**Setting the biaxial strain in the (100) plane to reach a target mean nearest-neighbour distance in Cr3B4 (Immm)**

The aim was a mean nearest-neighbour distance of 1.9780 Å for Cr3B4 (Immm), within 0.0030 Å, by varying the biaxial strain in the (100) plane. Calculations used optB86b-vdW in VASP 6.6.1. Only 0, +1.5, +3 and +4.5 % are available as settings for the runs.

Starting at 0 %, we obtain 1.9243 Å. The current result is too low. Because stretching a crystal usually moves its atoms apart, the search moved to +3 %, which gave 1.9596 Å. A straight line through the last two runs reaches the target at about +4.6 %. The nearest available setting is +4.5 %, which gives 1.9774 Å. The target is reached at +4.5 %, with 1.9774 Å. In total we made three runs.